# Screening crystals of space group P4mm that contain ruthenium for a given density

Candidates: 11 crystals of space group P4mm that contain ruthenium. Wanted: a density of 10.4 g/cm³, allowing 0.2 g/cm³. Each is calculated in turn with MACE-MPA-0 in MACE 0.3.16.

Before starting, the mean atomic mass of each crystal is available, as follows.

```
candidate,mean atomic mass (u)
AlCoCuRu,62.6
PtIrRu3Si5,83.1
VPtRu3Si5,69.0
SrCaTiRuO6,37.3
TiIr3Ru3Mo,128.0
Al2NiRu,53.4
Al3NiRhRu,57.3
MnNi9PtRu,73.3
TiTaNbRu9,102.6
Al5Ni3CuRu,47.6
TiCuAgRu,80.1
```

Past results for crystals of space group P4mm that contain ruthenium: where the mean atomic mass is higher, the density is mostly higher too. Choosing candidates on that basis.

Started with SrCaTiRuO6. Its density comes out at 5.1 g/cm³. Since the last result is too low, tried PtIrRu3Si5 (a higher mean atomic mass, 83.1 u) and got 10.5 g/cm³. This is the crystal sought (target 10.4 g/cm³). Search stopped after two runs.